Tuning the band gap of LaYV2O8 (I-4) by biaxial strain in the (100) plane

The biaxial strain in the (100) plane is sought at which the band gap of LaYV2O8 (I-4) comes to 2.81 eV, within 0.01 eV. The band gap is calculated with optB88-vdW in CP2K. All structures were first relaxed with r2SCAN. Runs can be made only at -3, -2, -1 and 0 %.

At 0 %, the first run gives 2.83 eV.

Since the first run already sat at an end of the range and came out too high, every remaining candidate lies on one side of it. Next: -2 %. Result: 2.78 eV.

Estimate (straight line, last two runs): -0.8 %. Available setting closest to it: -1 %, with 2.81 eV.

This is close enough to the target, and the search ends here after three runs.